Which of 11 crystals of space group R-3m comes to a phonon-limited electron mobility at 300 K of 987.90 cm²/(V s), within 20.00 cm²/(V s)? Calculations with PBEsol in Quantum ESPRESSO, made one candidate at a time, answer this. The mobility also draws on other calculations: HSE06 bands from VASP, and GGA electron–phonon couplings from Quantum ESPRESSO. Earlier calculations give the effective electron mass for every candidate, as shown below.

\begin{tabular}{lr}
\hline
candidate & electron mass (mₑ) \\
\hline
NaSbN2 & 0.19 \\
ScAl2InN4 & 0.48 \\
Y2ScGaN4 & 0.30 \\
KRhO2 & 1.01 \\
GaAgO2 & 0.33 \\
NaInSe2 & 0.34 \\
ScAlN2 & 0.35 \\
CdGeN2 & 0.11 \\
MgCdSe2 & 0.23 \\
LiScS2 & 0.52 \\
NaBiS2 & 0.23 \\
\hline
\end{tabular}

The choice was guided by earlier results for crystals of space group R-3m, in which a larger effective electron mass mostly came with a lower phonon-limited electron mobility at 300 K.

1. I began with NaSbN2, which gave 610.25 cm²/(V s).
2. To bring the value up, I chose CdGeN2, whose effective electron mass is smaller at 0.11 mₑ. Its result was 979.49 cm²/(V s).

The calculation for CdGeN2 gave 979.49 cm²/(V s), which meets the target of 987.90 cm²/(V s).